Searching crystals of space group P-6m2 for a given band gap

The runs below search 9 crystals of space group P-6m2 for one whose band gap is 1.63 eV, allowing 0.08 eV either way. Each run covers one candidate and uses HSEsol in the unnamed plane-wave code. Structural relaxation was done beforehand with rVV10, and the values here were calculated on those structures. Below, the candidates are listed with their mean atomic mass, which did not need to be calculated for the search.

```
candidate  mean atomic mass (u)
WMo3S8                       61
SnTeS                        93
WMoTe4                      132
BeSnS2                       48
AlBN2                        16
WMoP2Cl2                     69
BePbS2                       70
WMo3Se8                      92
RePBr                        99
```

Among crystals of space group P-6m2, earlier results suggest that the band gap mostly falls as the mean atomic mass rises. The search uses this to choose the next candidate.

For the first candidate, AlBN2, the calculation gives 4.20 eV.

Too high, so the next choice is BePbS2, whose mean atomic mass is higher (70 u). The result is 1.63 eV.

This crystal fits the search, and no further candidates are needed.